For ZrWC2 (P-6m2), we want a mean nearest-neighbour distance of 2.211 Å (within 0.002 Å) and ask which biaxial strain in the (0001) plane gives it. Calculations with PBEsol in GPAW 26.7.0 were used to find out. The runs were limited to -2, -1, 0, +1 and +2 %, so no other settings were available to us.

The first run, at 0 %, gives 2.231 Å. Our current value is too high. From physics we expect that stretching a crystal usually moves its atoms apart. Following that, we chose -2 %, and it gave 2.211 Å. This is close enough to 2.211 Å, and we are done after two runs.